Matching a required band gap within a set of crystals that contain gallium

Which of 11 crystals that contain gallium has a band gap of 1.00 eV, within 0.20 eV? Candidates were calculated one at a time using HSE03 in VASP. The crystal structures had been relaxed with PBEsol beforehand.

The mean atomic mass of each candidate was already known and is listed below.

```
candidate   structure  mean atomic mass (u)
GaInAs2           R3m                    84
Cs4GaPCl12       R-3m                    59
GaIn2P3          P3m1                    65
AlGaAuP3         P3m1                    64
AlGa5As2N4       P3m1                    48
GaIn4SbAs4      I-4m2                    95
GaAlSb2            Cm                    85
Al3GaO6           R-3                    25
GaAlN2         P4/mmm                    31
GaAlN2           P3m1                    31
AlGaIn2Sb4         Cm                   102
```

The candidates were ordered using a trend found in earlier results for crystals that contain gallium: those with a higher mean atomic mass mostly had a smaller band gap.

Run one was done for AlGaIn2Sb4 and gave 0.53 eV. With the result too low, the search moved to a lower mean atomic mass: GaAlSb2 (85 u), which gave 0.94 eV. This crystal fulfilled the target, 1.00 eV, and the search ended after two runs.